**Search among films that contain silicon for a crystal with the wanted work function**

Aim: find among 12 films that contain silicon one whose work function is 4.54 eV, within 0.05 eV. Candidates are run one by one with LDA in VASP.

Values of mean nearest-neighbour distance already calculated for the candidates:

| candidate | crystal structure | film | mean nearest-neighbour distance (Å) |
|---|---|---|---|
| SrSi(100) | Cmcm | 7.1 Å | 2.794 |
| SrAg2Si2(100) | I4/mmm | 8.6 Å | 2.580 |
| TiSi(010) | Cmmm | 6.1 Å | 2.601 |
| NiPtSi2(010) | Pmc2_1 | 5.7 Å | 2.285 |
| PdSi(001) | Pnma | 9.1 Å | 2.402 |
| TiTaSi4(010) | P2_1/m | 3.6 Å | 2.436 |
| TiVCo2Si2(010) | P2_1/m | 7.2 Å | 2.280 |
| Ni2SiGe(010) | Pmc2_1 | 5.6 Å | 2.240 |
| WSi2(110) | I4/mmm | 11.3 Å | 2.526 |
| Co3NiSi2(010) | P2_1/m | 3.7 Å | 2.273 |
| TiSi2(010) | Fddd | 10.2 Å | 2.490 |
| CoNiSi4(11-20) | R-3m | 7.5 Å | 2.285 |

Among films that contain silicon, a larger mean nearest-neighbour distance has mostly gone with a smaller work function in earlier results. The search uses this as a guide.

The first candidate is Ni2SiGe(010), and its work function comes out as 4.74 eV. Too high. Moving to a larger mean nearest-neighbour distance, we try NiPtSi2(010) (2.285 Å), which gives 5.03 eV. The result for NiPtSi2(010) moved away from the target, against the rule of thumb, so mean nearest-neighbour distance is not all that counts. The search goes on. As the result is above the target, the next candidate should have a larger mean nearest-neighbour distance. TiTaSi4(010), at 2.436 Å, comes out at 4.60 eV. On a straight line through the last two results, the target would lie at a mean nearest-neighbour distance of roughly 2.457 Å. Among the remaining candidates TiSi2(010) comes closest, with 2.490 Å. It gives 4.85 eV. TiSi2(010) went the wrong way, contrary to the rule of thumb. Clearly mean nearest-neighbour distance does not settle the matter on its own, and we carry on. As the result is above the target, the next candidate should have a larger mean nearest-neighbour distance. TiSi(010), at 2.601 Å, comes out at 3.88 eV. The last two results, joined by a straight line, point to a mean nearest-neighbour distance of about 2.525 Å. Running WSi2(110) (2.526 Å), the nearest remaining, gives 4.56 eV. WSi2(110) meets the target with 4.56 eV, after six runs in all.